**Locating the biaxial strain in the (100) plane at which Na3Li3CdBr8 (C2/m) attains a prescribed mean nearest-neighbour distance**

We ask what biaxial strain in the (100) plane brings the mean nearest-neighbour distance of Na3Li3CdBr8 (C2/m) to 2.806 Å, allowing a deviation of 0.001 Å. The answer is sought through calculations with PBEsol in the unnamed code. At our disposal are runs at the settings -1.5, -0.75, 0, +0.75 and +1.5 % and at no others, and it is within this set that the answer has to be found.

A first calculation at +1.5 % yields 2.810 Å.

It is known that stretching a crystal usually moves its atoms apart. With the current value too high, this fixes the side on which the search must continue, and the run with +0.75 % returned 2.804 Å.

Between +0.75 % and +1.5 % there is no further setting to try, and neither of them brings the result within the tolerance of the target. The closest approach is that of +0.75 %, which gives 2.804 Å. If the result varied linearly between the two, it would reach 2.806 Å at about +1.00 %.